This part of the work searches over pressure for Sc (hcp) until its density of states near the Fermi level matches 1.85 states/eV per atom to within 0.01 states/eV per atom, using PBE calculations in CP2K 2026.2. We can carry out the calculations at 0, 1.5, 3 and 4.5 GPa, and at no other settings.

Starting from 1.5 GPa, we get 1.94 states/eV per atom. Since the value is too high and one run can't show the direction, we checked 3 GPa as well, which gives 1.89 states/eV per atom.

From the last two points, a straight line hits the target at roughly 4.2 GPa. The closest setting on offer is 4.5 GPa, with a result of 1.85 states/eV per atom. That result falls inside the tolerance, which completes the search.

Here are all the runs so far, in the order they were made.

```
pressure (GPa)  DOS within 0.2 eV of the Fermi level (states/eV per atom)
1.5                                                                  1.94
3                                                                    1.89
4.5                                                                  1.85
```